### Finding the biaxial strain in the (001) plane that gives Cu2AgPd (P4/mmm) a chosen Fermi velocity

Which biaxial strain in the (001) plane yields a Fermi velocity of 7.925 ×10⁵ m/s (within 0.030 ×10⁵ m/s) for Cu2AgPd (P4/mmm)? We answer with PBEsol calculations in VASP. Only -1.5, -0.75, 0, +0.75 and +1.5 % are available as settings for the runs.

A first run at 0 % returns 8.255 ×10⁵ m/s. That is too high, and one run does not show which way to go, so we try -0.75 %. It gives 8.077 ×10⁵ m/s. A linear estimate puts the target at about -1.39 %. The closest available setting is -1.5 %, which yields 7.911 ×10⁵ m/s. The result meets the target 7.925 ×10⁵ m/s within the tolerance, and we stop here after three runs.